# Biaxial strain in the (001) plane and the density of states near the Fermi level of ZrFe2Si2 (I4/mmm)

The search described here concerns the biaxial strain in the (001) plane at which the density of states near the Fermi level of ZrFe2Si2 (I4/mmm) attains 0.799 states/eV per atom, allowing a deviation of 0.020 states/eV per atom. It relies on calculations with PBEsol, run in GPAW. The set of permitted settings comprises -2.4, -1.2, 0, +1.2 and +2.4 % and nothing beyond these.

A first calculation is carried out at −1.2 % and returns 0.911 states/eV per atom. The result lies above the target. Since one run alone does not show which way to go, a further calculation follows at +1.2 %. It yields 0.716 states/eV per atom.

A straight line through the last two runs reaches the target at about +0.2 %. The nearest available setting is 0 %, which gives 0.811 states/eV per atom. The result is therefore close enough to the target of 0.799 states/eV per atom, and the search ends after three runs.

All of the runs are collected below, in the sequence in which they were made.

| strain (%) | DOS within 0.2 eV of the Fermi level (states/eV per atom) |
|---|---|
| −1.2 | 0.911 |
| 1.2 | 0.716 |
| 0 | 0.811 |